## Finding the shear strain between [0001] and [1-100] that gives V3As2Se3 (P-62m) a chosen mean nearest-neighbour distance

We seek the shear strain between [0001] and [1-100] at which V3As2Se3 (P-62m) has a mean nearest-neighbour distance of 2.4737 Å, within 0.0004 Å. The calculations use PBEsol in the unnamed code. Only the following settings can be computed: 0, +1.5, +3 and +4.5 %.

We start at +4.5 %. The result is 2.4718 Å.

An extreme setting was tried first. The value there is too low. Only one direction is left open. Setting +3 % is run next. It yields 2.4738 Å.

This matches the target of 2.4737 Å within the tolerance. The search ends after two runs.